We search 15 crystals of two elements for one with a density of 1.651 g/cm³, within 0.400 g/cm³, computing candidates one by one with PBE in VASP.

For guidance, the known mean atomic mass of every candidate is listed here.

```
candidate,structure,mean atomic mass (u)
Ta4In3,P6/mmm,152.6
MnAs,rock salt,64.9
AuRh2,cubic Laves,134.3
ScAl4,C2/m,30.6
WTe3,Cu3Au type,141.7
CaB6,Pm-3,15.0
Si4C,P6/mmm,24.9
CaBi,WC type,124.5
SnO2,P4_2/nmc,50.2
Sc3W,P6_3/mmc,79.7
NaW,P6/mmm,103.4
Ba3Mg,Cu3Au type,109.1
Nb2Cu,P6/mmm,83.1
Si4C3,Im-3m,21.2
Hf5F,P-43m,151.9
```

Among crystals of two elements, a higher mean atomic mass has mostly gone with a higher density in earlier results, and the search uses this as a guide.

1. For MnAs, the first candidate, the result is 6.243 g/cm³.
2. The value lies above the target. Next is CaB6, whose mean atomic mass of 15.0 u is lower, and it gives 1.732 g/cm³.

The search is therefore over: this crystal meets 1.651 g/cm³.